Finding the biaxial strain in the (111) plane that gives Sc2Ge2O7 (Fd-3m) a chosen volume per atom

This example asks at which biaxial strain in the (111) plane the volume per atom of Sc2Ge2O7 (Fd-3m) equals 10.28 Å³, to within 0.02 Å³. We answer it by calculations in GPAW with PBEsol. Calculations are available only at the following settings: -1.6, -0.8, 0, +0.8 and +1.6 %.

Our starting point is 0 %, which gives 10.12 Å³. The value so far is too low. Since stretching a crystal usually gives it more volume, the next setting should lie on the side this indicates, so we try +0.8 %. It gives 10.22 Å³. A linear estimate from the last two runs puts the target at about +1.28 %. The nearest setting we can use is +1.6 %, and it gives 10.32 Å³. The target of 10.28 Å³ lies between the results for +0.8 % and +1.6 %, which are neighbouring settings, but neither result is within the tolerance. The closer of the two is +1.6 %, at 10.32 Å³. A straight line between the two results reaches the target at about +1.28 %.